Search among 13 films that contain sodium for one with an ionisation energy of 3.400 eV, with a tolerance of 0.100 eV. The ionisation energy of each candidate is calculated in turn, with LDA in GPAW.

Earlier calculations already give the band gap of every candidate, listed below.

<table>
<tr><th>candidate</th><th>crystal structure</th><th>film</th><th>band gap (eV)</th></tr>
<tr><td>NaCNO(11-20)</td><td>R3m</td><td>5.2 Å</td><td>4.407</td></tr>
<tr><td>KNa2AgH4(110)</td><td>–</td><td>10 Å, Ag at the surface</td><td>0.962</td></tr>
<tr><td>Na2BrCl(11-20)</td><td>R-3m</td><td>11.9 Å</td><td>3.893</td></tr>
<tr><td>NaAlSi(100)</td><td>P4/nmm</td><td>4.1 Å</td><td>0.318</td></tr>
<tr><td>NaLaO2(11-20)</td><td>R-3m</td><td>5.4 Å</td><td>1.792</td></tr>
<tr><td>RbKNa2H4(110)</td><td>–</td><td>10 Å, Rb at the surface</td><td>2.319</td></tr>
<tr><td>NaLuS2(11-20)</td><td>R-3m</td><td>5.7 Å</td><td>1.641</td></tr>
<tr><td>NaF(001)</td><td>rock salt</td><td>6.8 Å</td><td>5.876</td></tr>
<tr><td>NaAg2SbS4(100)</td><td>I-42m</td><td>15.2 Å</td><td>0.802</td></tr>
<tr><td>Na4Br2O(001)</td><td>I4/mmm</td><td>7.3 Å</td><td>2.214</td></tr>
<tr><td>Na3Bi(0001)</td><td>P6_3/mmc</td><td>9.6 Å</td><td>0.178</td></tr>
<tr><td>KNaH2(110)</td><td>P4/mmm</td><td>15.4 Å</td><td>2.364</td></tr>
<tr><td>KNa2TlH4(110)</td><td>–</td><td>10 Å, Tl at the surface</td><td>1.363</td></tr>
</table>

Among films that contain sodium, a larger band gap has mostly gone with a higher ionisation energy in earlier results, so the choice is made with that in mind.

1. First candidate: KNa2TlH4(110), with an ionisation energy of 3.676 eV.
2. With the value too high, KNa2AgH4(110) comes next for its smaller band gap of 0.962 eV, and it gives 4.310 eV.
3. This goes the wrong way, with KNa2AgH4(110) further from the target than the previous candidate. More than band gap matters here, and the search carries on. With the value too high, Na3Bi(0001) comes next for its smaller band gap of 0.178 eV, and it gives 3.031 eV.
4. The two most recent results, joined by a straight line, point to a band gap of roughly 0.404 eV. NaAlSi(100), with 0.318 eV, is the nearest remaining candidate, and its calculation gave 3.395 eV.

Close enough to 3.400 eV. This crystal is the one, found after four runs.